**Screening crystals of space group P4mm for a target longitudinal speed of sound**

Search among 12 crystals of space group P4mm for a longitudinal speed of sound of 5.93 km/s (tolerance 0.08 km/s). Each candidate run separately, MACE-MPA-0 in MACE 0.3.16. Mean atomic mass is available for every candidate:

| candidate | mean atomic mass (u) |
|---|---|
| CoNiPtRu | 103.44 |
| TiCo3Ru3Mo | 77.98 |
| Mn5Co3NiPt | 70.53 |
| Al3CoNiRu | 49.94 |
| Mn6ZnHgCN | 62.16 |
| Mn2Fe3Ni4Pt | 70.73 |
| Zr2ZnPt | 110.73 |
| Al5Co2PtRu2 | 65.00 |
| NbAlCoCu | 60.59 |
| SrHfRu2Si2 | 87.40 |
| TiTaW2 | 149.12 |
| SrZrAl4Pd4 | 71.25 |

Guide for the search: in earlier results for crystals of space group P4mm, longitudinal speed of sound mostly falls as mean atomic mass rises, a higher mean atomic mass going with a lower longitudinal speed of sound.

Start with Mn6ZnHgCN: 5.26 km/s.

To bring the result up, Al3CoNiRu is calculated next, with a lower mean atomic mass of 49.94 u. It gives 6.85 km/s.

Linear estimate: mean atomic mass about 57.01 u. Closest remaining candidate NbAlCoCu (60.59 u): 5.91 km/s.

This is the crystal sought. Search closed.